## Determination of the biaxial strain in the (001) plane at which MnNiSb (half-Heusler) attains a prescribed volume per atom

At which biaxial strain in the (001) plane does the volume per atom of MnNiSb (half-Heusler) come to 17.70 Å³, within 0.02 Å³? Calculations with PET-OMat-S, carried out in UPET, are used to answer this. Runs are possible at 0, +0.75, +1.5 and +2.25 %, and at no intermediate or other setting.

A first run is made at 0 %. It gives 17.25 Å³.

The current value is too low. It is known that stretching a crystal usually gives it more volume, so the search continues with +0.75 %, which yields 17.40 Å³.

Taking the last two runs and assuming a straight line, the target is expected near +2.25 %. The nearest possible setting is +2.25 %, and it gives 17.71 Å³.

This result is acceptable within the tolerance, which ends the search.